For FeTe (NiAs type), the thickness of a film with (10-10) faces is varied until the net spin moment per atom reaches 1.017 μB within 0.002 μB. Each run is a PBE calculation in VASP. No values are stored for settings other than 3.6, 7.1, 10.7 and 14.3 Å.

The first run, at 3.6 Å, gives 1.210 μB. With the first run at an extreme setting and a result above the target, there is no room to go further out. The search continues with 10.7 Å and obtains 1.023 μB. Since the direction was right but the step too small, 14.3 Å comes next, with 1.018 μB. That result is close enough to 1.017 μB, and the search stops after three runs.